Finding a match for a given formation energy in crystals that contain copper

Task: find which of 13 crystals that contain copper has a formation energy of −1.707 eV/atom, within 0.070 eV/atom. The formation energy is calculated for one candidate at a time, with r2SCAN in the unnamed plane-wave code.

Earlier calculations give the mean nearest-neighbour distance of each candidate:

```
candidate    structure  mean nearest-neighbour distance (Å)
AlCuAg2           Pmm2                                2.712
VCu3              Pmmn                                2.498
Cu3Se2S           Cmcm                                2.303
Cu2GeO3           Imm2                                1.822
Al2CuAgTe4       I-42m                                2.618
AlInCu2O4         C2/m                                1.888
Sr2Cu3O5          Cmmm                                2.047
Cu2Ge            P-62m                                2.503
Al3Cu           P4/mmm                                2.640
CuAg3Au2Sn6        R-3                                2.736
Al2Cu            P-3m1                                2.554
CdCu2SiTe4        Aem2                                2.571
CuW               Pmma                                2.617
```

Guide for the choice: among crystals that contain copper, a larger mean nearest-neighbour distance has mostly come with a higher formation energy in earlier results. Start: Al3Cu, with a formation energy of −0.101 eV/atom. Too high. We choose AlInCu2O4, with a smaller mean nearest-neighbour distance of 1.888 Å. It gives −1.747 eV/atom. The target was −1.707 eV/atom. This crystal meets it, so the search stops.